We look among 14 crystals that contain selenium for a mean nearest-neighbour distance of 2.5135 Å, within 0.0200 Å. The mean nearest-neighbour distance is computed for a single candidate at a time, using r2SCAN in VASP.

For each candidate, the table shows its known mean atomic mass.

<table>
<tr><th>candidate</th><th>structure</th><th>mean atomic mass (u)</th></tr>
<tr><td>Bi3SbTe3Se3</td><td>Cm</td><td>136.8</td></tr>
<tr><td>Cd6Te2Se3S</td><td>C2/m</td><td>99.9</td></tr>
<tr><td>Zn3CdTe2Se2</td><td>Pm</td><td>90.2</td></tr>
<tr><td>Mg3Zn3Cd2Se8</td><td>Cmm2</td><td>70.4</td></tr>
<tr><td>Mg4SeO3</td><td>Pm-3m</td><td>28.0</td></tr>
<tr><td>ZrSe</td><td>NiAs type</td><td>85.1</td></tr>
<tr><td>Zn3BeSe4</td><td>P-43m</td><td>65.1</td></tr>
<tr><td>MgZnSe2</td><td>P3m1</td><td>61.9</td></tr>
<tr><td>K5LiSe3</td><td>P-62m</td><td>48.8</td></tr>
<tr><td>ZrHfSe4</td><td>Pc</td><td>97.6</td></tr>
<tr><td>Cd2HgTe2Se</td><td>I-4m2</td><td>126.6</td></tr>
<tr><td>Ge8Se5S3</td><td>C2/m</td><td>67.0</td></tr>
<tr><td>ZrPtSn2Se8</td><td>C2/m</td><td>96.3</td></tr>
<tr><td>MgCdHg8Se10</td><td>P3m1</td><td>126.6</td></tr>
</table>

Earlier results give a useful hint, at least for crystals that contain selenium. The mean atomic masses and mean nearest-neighbour distances mostly move together. So a candidate with a higher mean atomic mass likely has a larger mean nearest-neighbour distance.

The search begins with ZrHfSe4. The calculation gives 2.6473 Å. The result is above the target. We turn to a crystal with a lower mean atomic mass: Mg3Zn3Cd2Se8, at 70.4 u. Its result is 2.5212 Å. That matches the target of 2.5135 Å. The search ends here, after two runs.